**Dependence of the lattice parameter a of W (bcc) on share of W replaced by La**

Calculations with PBEsol, performed in the unnamed code, were used to establish at which share of W replaced by La the lattice parameter a of W (bcc) came to 3.1856 Å within a tolerance of 0.0030 Å. Only the settings 0, 3.12, 6.25 and 12.5 % were accessible to the calculations.

A first calculation was carried out at 12.5 % and gave 3.2205 Å. Because the opening run sat at an extreme of the range and its result exceeded the target, the search continued from the one side left open. Setting 3.12 % was tried next and yielded 3.1692 Å. A linear estimate from the last two runs placed the target near 6.1 %. The run was made at the closest available setting, 6.25 %, and gave 3.1846 Å. This met the target of 3.1856 Å within the tolerance, and no further runs were made.